To find the biaxial strain in the (100) plane at which the band gap of SnSiO4 (Pmn2_1) comes to 1.865 eV, give or take 0.020 eV, I did a series of PBEsol runs in VASP. I have -0.75, 0, +0.75 and +1.5 % to choose from when setting up runs, and nothing in between.

The first run, at 0 %, gives 1.978 eV. Since the result is too high and I could not yet tell which way to move, I tried +1.5 %: 1.763 eV.

A straight line through the last two runs reaches the target at about +0.79 %. The nearest setting available is +0.75 %, which gives 1.866 eV. That is close enough to 1.865 eV, so I ended the search here.